We want to find the strain along [111] under uniaxial stress at which AlAs (zinc blende) has a uniaxial stress of 0.74 GPa, to within 0.10 GPa. The calculations are done with GFN1-xTB in tblite. For this question, only the settings -1.5, -0.75, +0.75 and +1.5 % are open to us in the runs.

The starting point is +1.5 %, with a result of 1.42 GPa.

Known from physics: more stretching needs more tensile stress. With the current value too high, the search moves to +0.75 % and obtains 0.70 GPa.

Since this value is within the tolerance, we stop here, after two runs.